# Screening films with (110) faces for a target surface energy

This section searches 11 films with (110) faces for one with a surface energy of 1.248 J/m², within 0.090 J/m², calculating one candidate at a time with PBEsol in Quantum ESPRESSO.

Earlier calculations give the following values of mean nearest-neighbour distance for the candidates.

| candidate | crystal structure | film | mean nearest-neighbour distance (Å) |
|---|---|---|---|
| TiVN2(110) | P4/mmm | 6.2 Å | 2.00 |
| SnSe(110) | rock salt | 12.6 Å | 2.80 |
| NaI(110) | rock salt | 11.3 Å | 3.13 |
| V2FeRu(110) | P4/mmm | 8.3 Å | 2.41 |
| MoB(110) | I4_1/amd | 6.6 Å | 2.00 |
| ZnCo2Sn(110) | P4/mmm | 4.3 Å | 2.49 |
| LaSe(110) | rock salt | 12.8 Å | 2.96 |
| GaP(110) | zinc blende | 11.6 Å | 2.34 |
| Sc4AlN5(110) | I4/m | 4.9 Å | 2.03 |
| RuO2(110) | Pa-3 | 3.4 Å | 1.88 |
| TiCrN2(110) | P4/mmm | 4.2 Å | 1.97 |

Guiding the choice is a trend seen in earlier results for films with (110) faces: a larger mean nearest-neighbour distance mostly goes with a lower surface energy.

The first candidate is MoB(110), with a surface energy of 3.026 J/m². For SnSe(110), chosen for its larger mean nearest-neighbour distance of 2.80 Å after a result that was too high, the calculation gives 0.355 J/m². Next is ZnCo2Sn(110), with a mean nearest-neighbour distance of 2.49 Å, closest among the remaining candidates to the estimate of 2.53 Å from a straight line through the last two results. It gives 1.231 J/m². With this crystal found, the search is complete after three runs.